Task: among 13 crystals of space group Imm2, identify one whose mean nearest-neighbour distance is 1.9865 Å to within 0.0300 Å. The mean nearest-neighbour distance is obtained with PBE calculations in VASP 6.6.1, one crystal at a time. Each candidate's mean atomic mass is already available and is listed here.

| candidate | mean atomic mass (u) |
|---|---|
| Zn5Te2SeS2 | 72.52 |
| Hf2Ti2MoN5 | 61.87 |
| Ta2Nb2MoC5 | 70.37 |
| V2GaIn2Sb5 | 101.00 |
| ZrHf2V | 124.79 |
| Al2InSbAs2 | 73.40 |
| Co3Re | 90.75 |
| PtW3Si5 | 98.56 |
| Ga7AsP6 | 53.49 |
| ScTa2GaO8 | 50.38 |
| ZnCd2SeS2 | 72.22 |
| NaSe2N | 48.73 |
| BaSrCuO3 | 56.08 |

Earlier results suggest that, for crystals of space group Imm2, a higher mean atomic mass usually comes with a larger mean nearest-neighbour distance, so we choose accordingly. The calculation for Ga7AsP6, taken first, gives 2.3886 Å. The result is too high, so a crystal with a lower mean atomic mass comes next: NaSe2N, with a mean atomic mass of 48.73 u. It gives 1.9584 Å. That is close enough to the target, so this crystal is the answer.